One of 14 crystals of three elements is wanted with a minimum direct gap of 2.055 eV, within 0.200 eV. Candidates are calculated one at a time with LAK, using VASP.

For every candidate, the formation energy is known from previous calculations, as the following table shows.

| candidate | structure | formation energy (eV/atom) |
|---|---|---|
| Na2MoO4 | spinel | -2.374 |
| SnSiO4 | P-3m1 | -2.060 |
| ZnSiN2 | P3m1 | -0.610 |
| Al5AsP4 | I-4m2 | -0.721 |
| MgZn3Te4 | Pmm2 | -0.693 |
| CsPbBr3 | Pnma | -1.712 |
| TiSiC2 | P6_3mc | -0.173 |
| HfTiO4 | R-3m | -3.473 |
| LaTaO4 | P-4m2 | -3.266 |
| KPbCl3 | cubic perovskite | -1.728 |
| HfTiS4 | I-4m2 | -1.536 |
| GaBAs2 | R3m | -0.046 |
| KHBr2 | I4/mcm | -1.271 |
| TlSbO3 | R-3 | -1.582 |

In earlier calculations on crystals of three elements, a higher formation energy has mostly been accompanied by a smaller minimum direct gap, which gives the search a sensible direction.

The first candidate is KPbCl3, and its minimum direct gap comes out at 2.861 eV.

Being too high, the result points towards a higher formation energy, so Al5AsP4 is tried next. Its formation energy is -0.721 eV/atom, and it yields 2.391 eV.

Since the value is above the target, the search moves to a crystal with a higher formation energy, namely ZnSiN2 (-0.610 eV/atom), which gives 1.381 eV.

Being too low, the result points towards a lower formation energy, so MgZn3Te4 is tried next. Its formation energy is -0.693 eV/atom, and it yields 1.987 eV.

That falls inside the tolerance, so this is the crystal the search set out to find.